Tuning the density of ZrHf4CN4 (Imm2) by biaxial strain in the (001) plane

The aim is to find the biaxial strain in the (001) plane that brings the density of ZrHf4CN4 (Imm2) to 12.62 g/cm³ within 0.02 g/cm³, using PBEsol calculations performed in VASP. The available runs are restricted to the settings -2.4, -1.6, -0.8 and 0 %.

The first run, at 0 %, gives 12.50 g/cm³. The last value was too low. Because stretching a crystal usually lowers its density, the search continued at −0.8 %, where the value is 12.63 g/cm³.

The target of 12.62 g/cm³ is reached at −0.8 %, where the result is 12.63 g/cm³, after two runs. From interpolation between the runs, exactly 12.62 g/cm³ corresponds to a setting of about −0.738 %.